The pressure at which Mg3ZnO4 (P4/mmm) reaches the wanted minimum direct gap

To find the pressure at which Mg3ZnO4 (P4/mmm) has a minimum direct gap of 4.414 eV (within 0.020 eV), I did a series of r2SCAN runs with Quantum ESPRESSO. Bear in mind that the structures were relaxed with a different method, PBEsol, before these runs. Bear in mind that the only settings available for runs are 0, 2.5, 5 and 10 GPa.

I started at 0 GPa, which gave 4.273 eV. The opening run took the setting at one limit of the range and fell short. Every remaining candidate therefore lay on one side, and 5 GPa came next, giving 4.525 eV. Fitting a straight line to the last two runs points to about 2.8 GPa. The run at 2.5 GPa, as close to that as the settings allow, gave 4.402 eV. That falls within the tolerance, so no further runs were needed.